Searching lead-doped crystals for a given substitution energy

In this exercise I search 12 lead-doped crystals for a substitution energy of 2.11 eV, within 0.10 eV, calculating one candidate at a time with PBEsol in the unnamed plane-wave code.

Earlier calculations give the distance to the site's neighbours for each candidate, as listed here.

| candidate | crystal structure | defect | mean distance to neighbours (Å) |
|---|---|---|---|
| GaInBiAs | R3m | Pb-doped, cell of 28 atoms | 2.863 |
| TaAs | I4_1md | Pb-doped, cell of 36 atoms | 2.737 |
| ZnSnAs2 | I-42d | Pb-doped, cell of 32 atoms | 2.700 |
| Mg3Sc | Cu3Au type | Pb-doped, cell of 32 atoms | 3.160 |
| Ti5Ga4 | P6_3/mcm | Pb-doped, cell of 36 atoms | 2.897 |
| GaInTe2 | R-3m | Pb-doped, cell of 52 atoms | 3.134 |
| Cu3AsS4 | Pmn2_1 | Pb-doped, cell of 32 atoms | 2.793 |
| Nb3Sn | Pm-3n | Pb-doped, cell of 32 atoms | 2.973 |
| Na3Sn | I4/mmm | Pb-doped, cell of 32 atoms | 3.415 |
| GeO2 | P4_2/mnm | Pb-doped, cell of 24 atoms | 2.095 |
| InAgS2 | Fdd2 | Pb-doped, −1% biaxial strain in the (110) plane, cell of 32 atoms | 2.796 |
| InRh | CsCl type | Pb-doped, cell of 32 atoms | 2.771 |

I choose the candidates using a trend from earlier results: among lead-doped crystals, the substitution energy is mostly lower where the distance to the site's neighbours is larger.

I begin the search with Pb-doped TaAs and obtain 3.37 eV. This is too high, so I take a crystal with a larger distance to the site's neighbours next: Pb-doped GaInTe2, whose distance to the site's neighbours is 3.134 Å. It gives 0.08 eV. A straight line through the last two results puts the target at a distance to the site's neighbours of about 2.889 Å. Of the candidates left, Pb-doped Ti5Ga4 comes nearest (2.897 Å), and it gives 0.77 eV. Since the value is too low, I move to Pb-doped InRh, whose distance to the site's neighbours is smaller at 2.771 Å. The result is 1.43 eV. At this point I have to report that the search found nothing. From the rule I followed and the results collected, the distance to the site's neighbours of the wanted crystal should lie between 2.737 Å and 2.771 Å. No candidate still on my list has a distance to the site's neighbours in that range. For comparison, the closest result was Pb-doped InRh's, 1.43 eV.